For AlGaAu (half-Heusler), we vary the biaxial strain in the (001) plane until the volume per atom matches 19.47 Å³ to within 0.04 Å³, calculated with SevenNet-0 in SevenNet. Runs can be carried out only at 0, +1.5, +3 and +4.5 %, with no intermediate settings.

Starting from +1.5 %, the calculation gives 19.23 Å³.

+4.5 % is chosen next because the value is too low and stretching a crystal usually gives it more volume. This run gives 19.58 Å³.

From a straight line through the last two runs, the target lies near +3.6 %. Running at the nearest setting, +3 %, yields 19.39 Å³.

Between the neighbouring settings +3 % and +4.5 %, the results enclose the target of 19.47 Å³ without either falling inside the tolerance. The best available value is 19.39 Å³, obtained with +3 %. Interpolating linearly, the target would be reached at about +3.6 %.